## Biaxial strain in the (110) plane as a control on the mean nearest-neighbour distance of ZrTiPb2O6 (I4/m)

We ask at which biaxial strain in the (110) plane the mean nearest-neighbour distance of ZrTiPb2O6 (I4/m) reaches 2.1135 Å, within 0.0002 Å, and answer this with calculations using PBEsol in VASP. Only the settings -1, 0, +1 and +2 % enter the calculations, so the answer must come from among them.

Starting at 0 %, we find 2.1106 Å. The current result is too low, and stretching a crystal usually moves its atoms apart. The next run therefore uses +1 % and yields 2.1128 Å.

The last step helps but does not reach the target. Moving on to +2 % yields 2.1140 Å. Between the adjacent settings +1 % and +2 %, the result passes through 2.1135 Å, but neither setting comes within the tolerance. Of the two, +2 % lies closer, giving 2.1140 Å. Interpolating linearly, the target corresponds to roughly +1.6 %.